The question is which biaxial strain in the (0001) plane brings the band gap of SrCaF4 (R-3m) to 6.95 eV, within 0.02 eV. It is answered with PBEsol in Quantum ESPRESSO 7.5. The data set covers -1.5, 0, +1.5 and +3 % and no other settings.

First run: at 0 %, 6.89 eV. Too low. A single run gives no direction, so we try −1.5 %. The result is 6.99 eV. The search ends without a match. The target, 6.95 eV, falls between the results for −1.5 % and 0 %. These are neighbouring settings, but neither is close enough. −1.5 % comes closest, at 6.99 eV. Linear interpolation puts the target near −0.9 %.